Exercise: at which biaxial strain in the (0001) plane does the volume per atom of GaInSe2 (P3m1) reach 26.743 Å³, within 0.060 Å³? Calculations with PBE+D3(BJ) in GPAW answer this. The available settings are limited to -0.75, 0, +0.75 and +1.5 %.

Run 1, at 0 %, gives 26.854 Å³. With the value too high and given that stretching a crystal usually gives it more volume, the search moves to -0.75 %. Result: 26.567 Å³. Neither -0.75 % nor 0 % is within the tolerance, although 26.743 Å³ lies between their results. Of the two, 0 % is closer, with 26.854 Å³. Straight-line interpolation puts the target at about -0.29 %.